## Effect of biaxial strain in the (0001) plane on the volume per atom of Al2BP3 (P3m1)

The biaxial strain in the (0001) plane is varied until the calculated volume per atom of Al2BP3 (P3m1) comes within 0.03 Å³ of 16.77 Å³. All runs use PBEsol in Quantum ESPRESSO 7.5. The setting can take only the values -2.4, -1.6, -0.8 and 0 %, and no others are available for calculation.

A first calculation at 0 % gives a value of 17.42 Å³. At this stage the result was too high. It is known that stretching a crystal usually gives it more volume. Accordingly, the search moved to -1.6 %, where the calculated value was 16.99 Å³. Drawing a straight line through the two latest results gives about -2.42 % for the target. The run is made at -2.4 %, the nearest available setting, and yields 16.78 Å³. This result lies within the tolerance, and the search ended.